Finding the strain along [110] under uniaxial stress that gives CuPd (CsCl type) a chosen volume per atom

The aim is to set the strain along [110] under uniaxial stress so that CuPd (CsCl type) reaches a volume per atom of 12.968 Å³, to within 0.006 Å³. Calculations with PBEsol in the unnamed code are used for this. Only a fixed set of settings is allowed: -2, -1, 0, +1 and +2 %.

To begin, we take 0 %. This yields 12.995 Å³.

The result so far is too high. Physics gives a guide here: stretching a crystal usually gives it more volume. Following it, we choose −2 % and obtain 12.948 Å³.

On a straight line through the last two results, the target lies at about −1.1 %. At −1 %, the nearest available setting, we get 12.968 Å³.

That is close enough to 12.968 Å³. The search stops after three runs.